**Tuning the density of LuB2 (P6/mmm) by share of Lu replaced by Zr**

I now ask what share of Lu replaced by Zr brings the density of LuB2 (P6/mmm) to 9.908 g/cm³, allowing a tolerance of 0.200 g/cm³. To find out, I carried out a series of PET-OMAD-S calculations in UPET 0.3.1. Calculations are available only at the following settings: 0, 33.3, 66.7 and 100 %.

I started the search at 100 %, where the value comes out as 6.198 g/cm³. I began at one end of the range of settings, and the result there was too low. All remaining candidates lie on the opposite side, so the second run uses 33.3 %. It gives 8.942 g/cm³. Drawing a straight line through the two most recent points, I expect the target at about 10 %. The nearest setting I can use is 0 %, giving 9.961 g/cm³. The result falls within the tolerance, and three runs were enough to reach it.